**Finding the share of La replaced by Pb at which LaS (rock salt) reaches a given density**

Using PBEsol in VASP, we search for the share of La replaced by Pb at which the density of LaS (rock salt) lies within 0.100 g/cm³ of 6.062 g/cm³. In this exercise the calculations can be carried out only at the settings 0, 25, 50, 75 and 100 %, so the answer must be chosen from among these values.

Starting at 50 %, we find 6.736 g/cm³. This is too high, and a single run does not tell us which way to go, so we make a second run at 0 %. It gives 5.811 g/cm³. The straight line through the two latest runs meets the target at about 14 %. Taking the nearest available setting, 25 %, we find 6.290 g/cm³. The target of 6.062 g/cm³ falls between the results for 0 % and 25 %, two neighbouring settings, and neither of these results lies within the tolerance. The nearer is 25 %, at 6.290 g/cm³. If the result changed linearly between the two settings, the target would be reached at about 13 %.